The task is to find which of 10 crystals of 5 elements has a density of 6.65 g/cm³, within 0.10 g/cm³. The density is calculated with SevenNet-0 in SevenNet 0.13.0, one candidate at a time. The following table lists the known mean atomic mass of every candidate.

```
candidate	structure	mean atomic mass (u)
Al3GaIn2P2N4	P1	41.52
Ba2ZrHfS3O3	Cmmm	68.86
KLaZrNbO6	F-43m	45.81
In4Ni5Cu2Ag2Pd3	Cm	88.43
Ta2V2Si4AsP3	I4mm	62.00
ScGeSbTe2Se2	I-4m2	93.21
Mg3ScAl3In2O12	Cm	29.54
KSrHfBiO6	P4_2/mmc	61.02
BaSrHfTiO6	Pmmm	54.73
RbHgCO3F	P-6m2	52.15
```

Within crystals of 5 elements, earlier results show a higher mean atomic mass mostly paired with a higher density, and this is what guides the choice here.

1. First we calculate In4Ni5Cu2Ag2Pd3, which gives 9.69 g/cm³.
2. Too high. Following the rule of thumb, we choose RbHgCO3F, whose mean atomic mass of 52.15 u is lower, and find 5.44 g/cm³.
3. Joining the last two results by a straight line, we expect the target at a mean atomic mass of about 62.48 u. Among those left, Ta2V2Si4AsP3 (62.00 u) is nearest and gives 7.06 g/cm³.
4. The two latest results, taken on a straight line, point to a mean atomic mass of roughly 59.51 u. We choose KSrHfBiO6, whose mean atomic mass of 61.02 u is the nearest remaining, and obtain 6.87 g/cm³.
5. This is too high, so the next candidate should have a lower mean atomic mass: BaSrHfTiO6, with a mean atomic mass of 54.73 u. It gives 6.68 g/cm³.

Its result lies within the tolerance of the target, so this is the crystal sought, found after five runs.